## Finding the right biaxial strain in the (001) plane for a chosen volume per atom in SiGe (P2/c)

At which biaxial strain in the (001) plane does the volume per atom of SiGe (P2/c) reach 17.8 Å³, to within 0.1 Å³? Calculations with PBE in GPAW can answer that. Here the choice is restricted: a run can be set up at 0, +1.5, +3 and +4.5 %, but nowhere else.

The search opens at 0 %, with a result of 17.3 Å³.

It is well established that stretching a crystal usually gives it more volume. Given that the current value is too low, +1.5 % is the natural next choice, and it yields 17.7 Å³.

That is within the tolerance, so the search ends after two runs.